Finding the biaxial strain in the (11-20) plane that gives WO3 (P6/mmm) a chosen volume per atom

This section searches for the biaxial strain in the (11-20) plane that gives WO3 (P6/mmm) a volume per atom of 15.40 Å³, within 0.04 Å³, using PET-OMat-S in UPET. The available settings are -1, 0, +1 and +2 %. Calculations at any other setting cannot be requested.

At 0 %, the first calculation gives 15.65 Å³. The current value is too high. Since stretching a crystal usually gives it more volume, the next setting has to lie on the side that corrects this, which is -1 %. It gives 15.39 Å³. This meets the target within the tolerance, and the search is complete after two runs.